**Locating the biaxial strain in the (001) plane at which SnSiO4 (Cmmm) attains a target density**

The aim is to find the biaxial strain in the (001) plane that brings the density of SnSiO4 (Cmmm) to 5.942 g/cm³ with a tolerance of 0.010 g/cm³. Calculations are carried out at the SevenNet-l3i5 level in SevenNet 0.13.0. The settings considered here are limited to -3, -2, -1 and 0 %.

An initial run at −2 % yields 5.896 g/cm³. The result to date is too low. It is established that stretching a crystal usually lowers its density, so the search continues with −3 %, for which a value of 5.968 g/cm³ is obtained. The target of 5.942 g/cm³ is bracketed by the neighbouring settings −3 % and −2 %, but both results lie outside the tolerance. The best available setting is −3 %, which gives 5.968 g/cm³, and a straight-line interpolation puts the target at approximately −2.6 %.